Which of 14 crystals with the cubic perovskite structure has a minimum direct gap of 1.383 eV, within 0.080 eV? The minimum direct gap is calculated with PBEsol in FLEUR MaX-R8.1, one candidate at a time. Relaxation of the structures was done earlier, using r2SCAN. For each candidate, the mean atomic mass is already available:

```
candidate  mean atomic mass (u)
NaPbI3                      122
SrTiO3                       37
HfPbO3                       87
LaAlO3                       43
BaSiO3                       43
CsPbI3                      144
CsPbCl3                      89
BaCeO3                       65
RbGeI3                      108
SnPbO3                       75
ScAlO3                       24
CsGeBr3                      89
AlBiO3                       57
TlPbI3                      158
```

Previous results for crystals with the cubic perovskite structure suggest a link: a higher mean atomic mass mostly comes with a smaller minimum direct gap. The choice of candidates follows this. The search starts with TlPbI3, which gives 1.263 eV. That is too low, so the next candidate has a lower mean atomic mass: CsPbI3, with 144 u. It gives 1.342 eV. The result meets the target value 1.383 eV. This crystal is the one sought, found after two runs.